A search among crystals of space group P4/nmm for a given effective electron mass

A search was undertaken among 12 crystals of space group P4/nmm for an effective electron mass of 0.38 mₑ, within 0.01 mₑ. Candidates are treated individually, with PBEsol in Quantum ESPRESSO.

The candidates and their band gaps, as known from earlier calculations, are summarised below.

```
candidate    band gap (eV)
KMgP                 1.747
KMgSb                1.310
Na2InH4ClO4          3.373
CaClF                5.516
BaAuTeF              0.643
SrLi2TaNbO7          1.599
RbNaO                0.873
KMgAs                1.207
LaSF                 1.289
ZnPbO2               0.316
SrZnPF               0.808
SrClF                5.727
```

Earlier results for crystals of space group P4/nmm show that those with a larger band gap mostly have a larger effective electron mass, and this guides the choice of candidates.

The first candidate is SrLi2TaNbO7, whose effective electron mass comes out as 0.43 mₑ. Since the value exceeds the target, the next candidate was chosen with a smaller band gap. This is RbNaO, at 0.873 eV, and the result was 0.38 mₑ. This crystal meets the requirement, and the search is accordingly closed.